Crystals of space group R-3m: selection of a candidate by minimum direct gap

The task is to identify which of 12 crystals of space group R-3m has a minimum direct gap of 1.046 eV, within 0.080 eV. The minimum direct gap is calculated with AM05 in ABINIT 10.8.3, one candidate at a time. The crystal structures used in these calculations had previously been relaxed with r2SCAN. Known values of the mean atomic mass are listed for each candidate in the table below.

| candidate | mean atomic mass (u) |
|---|---|
| Ca2NCl | 32 |
| Ba2NCl | 81 |
| ZnSiN2 | 30 |
| YTlS2 | 89 |
| TlAsS2 | 86 |
| TlBiS2 | 119 |
| TlSbS2 | 98 |
| ZnGeN2 | 42 |
| MgHfN2 | 58 |
| MgZrN2 | 36 |
| ZnSnN2 | 53 |
| MgTiN2 | 25 |

The choice of candidates is guided by earlier results for crystals of space group R-3m, in which a higher mean atomic mass mostly accompanies a smaller minimum direct gap.

Starting with TlBiS2, one obtains a minimum direct gap of 0.457 eV. As the result falls short of the target, the next candidate should have a lower mean atomic mass. TlSbS2, at 98 u, is chosen and yields 0.151 eV. For TlSbS2 the result departs from the target rather than approaching it. The mean atomic mass therefore cannot be the sole guide, and further candidates are examined. Since the result is too low, the search moves to a lower mean atomic mass. The candidate MgHfN2, whose mean atomic mass is 58 u, gives 2.276 eV. According to a linear estimate based on the last two results, the target corresponds to a mean atomic mass of about 81 u. Ba2NCl, at 81 u, is the closest candidate remaining and gives 1.065 eV. The search among the crystals is therefore complete, with this crystal meeting the target of 1.046 eV.